Here we search among 14 crystals of three elements for a minimum direct gap of 1.6 eV. A result within 0.2 eV counts as a match. We calculate the candidates one after another with HSE06 in VASP.

Earlier calculations give us the formation energy of every candidate. These values are collected in the following table.

| candidate | structure | formation energy (eV/atom) |
|---|---|---|
| AgSbS | Pnma | −0.1494 |
| TiSiO4 | F-43m | −3.0867 |
| Li4BrN | R-3m | −0.8513 |
| LiTaO3 | R3c | −2.8328 |
| ScAuTe2 | R-3m | −0.9032 |
| AlBiO3 | R-3c | −2.0996 |
| HgPbS2 | P-4m2 | −0.2413 |
| Si5SnN8 | Pm | −0.8948 |
| CdSiN2 | Pna2_1 | −0.6503 |
| Ca2SnO4 | I4/mmm | −2.4284 |
| Ge2Bi2O7 | Fd-3m | −1.4320 |
| LiLaO2 | P6_3/mmc | −2.8691 |
| Na3PSe4 | I-43m | −0.8579 |
| Sn2PbTe3 | P-3m1 | −0.3368 |

Let us use what is already known about crystals of three elements. For these crystals, earlier results show that a higher formation energy mostly comes with a smaller minimum direct gap, and this helps us decide which candidate to try. We begin the search with Ge2Bi2O7. The result is 4.5 eV. Since the value exceeds the target, the next candidate should have a higher formation energy. The calculation for AgSbS, whose formation energy is −0.1494 eV/atom, gives 0.9 eV. Joining the last two results with a straight line points to a formation energy near −0.3988 eV/atom. We choose Sn2PbTe3, whose formation energy of −0.3368 eV/atom is closest, and get 0.5 eV. Here the rule of thumb fails: Sn2PbTe3 takes us away from the target. The formation energy is a useful guide, but not the only thing that counts. We go on to the next step. Since the value is too low, a crystal with a lower formation energy is chosen next. This is ScAuTe2, with −0.9032 eV/atom, and it gives 1.6 eV. This lies close enough to 1.6 eV, so the search ends with this crystal after four runs.